## Finding the biaxial strain in the (111) plane that gives C (diamond) a chosen maximum zone-centre phonon frequency without LO shift

The question here is at which biaxial strain in the (111) plane the maximum zone-centre phonon frequency without LO shift of C (diamond) reaches 1342 cm⁻¹, within 2 cm⁻¹. We answer it with calculations using PBEsol in VASP. Results can be looked up for the settings -1, -0.5, 0, +0.5 and +1 %, but not for any intermediate setting.

Starting at 0 %, we obtain 1306 cm⁻¹. That is too low, and one run alone does not show which way to go, so a second run is made at -1 %. It gives 1341 cm⁻¹. The result lies within the tolerance, and no further runs are needed.